At which pressure does the density of Al6Cu2Ir (P2/m) reach 5.774 g/cm³, within 0.030 g/cm³? Calculations with PBEsol in VASP are used to find it. No settings other than 0, 4, 8, 12 and 16 GPa can be run.

At 0 GPa, the result is 5.447 g/cm³. Value too low. The correction follows from the fact that pressure raises the density, so 4 GPa is run next and gives 5.629 g/cm³. From the last two runs, a linear estimate gives roughly 7.2 GPa. The closest setting that can be used is 8 GPa. It yields 5.794 g/cm³. This matches the target within tolerance. Three runs in total.